### The thickness of a hydrogen-capped film with (110) faces required for a chosen band gap in Si (diamond)

Question: at which thickness of a hydrogen-capped film with (110) faces does the band gap of Si (diamond) reach 0.860 eV, within 0.040 eV? We answer it with calculations using PBEsol in VASP 6.6.1. Before these calculations, the structures had been relaxed with PBE. The available settings are 3.9, 7.7, 11.6 and 15.5 Å. There are no runs at any other setting.

First run, at 3.9 Å: 2.051 eV. Too high at an extreme setting means the search can only move one way. The next run uses 11.6 Å and returns 0.878 eV. That is close enough to 0.860 eV, within the tolerance, so the search ends after two runs.